### Share of Ir replaced by Cu as a control parameter for the Poisson's ratio of YIr (CsCl type)

This section determines which share of Ir replaced by Cu brings the Poisson's ratio of YIr (CsCl type) to 0.3622 within 0.0030, using PET-OMAD-S in UPET 0.3.1. Calculations are available only at 25, 50, 75 and 100 %.

At 50 %, the starting point, the value is 0.3275. The value falls short of the target, but one run alone does not reveal the direction to go. A second run at 100 % gives 0.2986. Reversing the direction of the last step, the next run at 25 % gives 0.3628. This meets the target 0.3622 within the tolerance, and no further run is needed. The runs, interpolated, suggest that exactly 0.3622 corresponds to about 25.4 %.